### Finding the pressure that gives YSe (rock salt) a chosen change in volume per atom

The aim here is to find the pressure that gives YSe (rock salt) a change in volume per atom of -2.37 %, within 0.20 %. All runs use PW91, in Quantum ESPRESSO 7.5. The calculations cover only the settings 1, 2, 3 and 4 GPa.

The first setting is 4 GPa. It gives -4.45 %. Too low a result at the end of the range leaves only one direction open. The first run gave such a result. The next run therefore uses 3 GPa. It yields -3.43 %. A straight line through the last two runs reaches the target at about 2.0 GPa. The nearest setting available is 2 GPa. It gives -2.36 %. This meets the target of -2.37 % within the tolerance. The search is complete.